Calculations with PET-OMat-S in UPET determine the mean nearest-neighbour distance of 13 crystals of space group R-3m, one at a time, until one comes to 2.676 Å, within 0.020 Å.

The candidates and their known mean atomic masses are:

| candidate | mean atomic mass (u) |
|---|---|
| FeIr | 124.0 |
| NaTlO2 | 64.8 |
| Ni4CuAgSn2 | 80.5 |
| Cr7W6 | 112.8 |
| Zr3Mo2N5 | 53.6 |
| Co3Ni3Cu2 | 60.0 |
| Mn4GeTe5 | 93.0 |
| NaCrSe2 | 58.2 |
| LiDyS2 | 58.4 |
| NiCu2Ag | 73.4 |
| IrRu | 146.6 |
| Zr6TiN7 | 49.5 |
| Ti5Al2C3 | 32.9 |

Earlier results for crystals of space group R-3m show that those with a higher mean atomic mass mostly have a larger mean nearest-neighbour distance. This trend guided the choice of candidates.

First, NaTlO2 is calculated: 2.378 Å. With the value too low, the next candidate is FeIr, with a higher mean atomic mass (124.0 u). It yields 2.598 Å. By a straight line through the two latest results, the target lies near a mean atomic mass of 145.0 u. The nearest remaining candidate is IrRu, with 146.6 u, which gives 2.692 Å. This is the crystal that was looked for, and the search ends.